## Pressure needed to reach a target minimum direct gap in ZrPbSeO2 (P4/mmm)

For ZrPbSeO2 (P4/mmm), the question is which pressure gives a minimum direct gap of 1.38 eV, within 0.01 eV. Calculations with r2SCAN, run in the unnamed code, are used to answer it. The data set covers the settings 0, 3, 6 and 12 GPa and no others.

Run one is made at 6 GPa. It gives 1.33 eV.

This is too low, and with only one run it is not yet clear which way to go. A second run is therefore made at 3 GPa, giving 1.38 eV.

Since this lies within the tolerance, the search is finished.